The question for CrPtO2 (C2/m) is at which strain along [001] under uniaxial stress its transverse strain reaches 0.6 %, within 0.1 %. I am answering it with PBE calculations in VASP. I have set up calculations at -3, -1.5, +1.5 and +3 % only. Settings between these values are not possible.

I started at +3 %, which gives -1.1 %.

The value so far was too low. Since a crystal that is stretched in one direction usually shrinks across it, I moved to +1.5 %, on the side this points to, and obtained -0.5 %.

A straight line through the last two runs reaches the target at about -1.2 %. The nearest available setting is -1.5 %, which gives 0.6 %.

Since this is within the tolerance, no further runs were needed.